Which of 10 crystals that contain scandium has an elastic constant C11 of 407 GPa, within 9 GPa? The elastic constant C11 is calculated for one candidate at a time, with rigid-ion Morse in LAMMPS.

Earlier calculations give the volume per atom for every candidate. These values are listed here.

\begin{tabular}{lr}
\hline
candidate & volume per atom (Å³) \\
\hline
Sc4ZrTi2O12 (R-3) & 11.4 \\
ScAlO3 (R-3) & 10.0 \\
Mg2ScAl3O8 (R-3m) & 10.1 \\
Sc2O3 (R-3) & 12.4 \\
LiScO2 (P4\_12\_12) & 13.5 \\
ScAl3O6 (R3) & 9.2 \\
GdScO3 (P-3m1) & 13.1 \\
ScFeO3 (R32) & 10.7 \\
MgSc2O4 (R3m) & 12.5 \\
Sc2Sn2O7 (Fd-3m) & 12.2 \\
\hline
\end{tabular}

Among crystals that contain scandium, a larger volume per atom mostly goes with a lower elastic constant C11. This is known from earlier results. The search uses it to pick candidates.

Starting candidate: ScFeO3, with 361 GPa. Too low. So the next pick has a smaller volume per atom. Mg2ScAl3O8, with 10.1 Å³, gives 307 GPa. The result for Mg2ScAl3O8 moved away from the target, against the rule of thumb. The volume per atom is not all that counts. The search goes on. To raise the result, we select ScAl3O6, with a smaller volume per atom of 9.2 Å³. Its value is 442 GPa. The result is above the target. ScAlO3 has a larger volume per atom (10.0 Å³) and is tried next. It gives 406 GPa. With 406 GPa, ScAlO3 meets the target. Four runs were needed.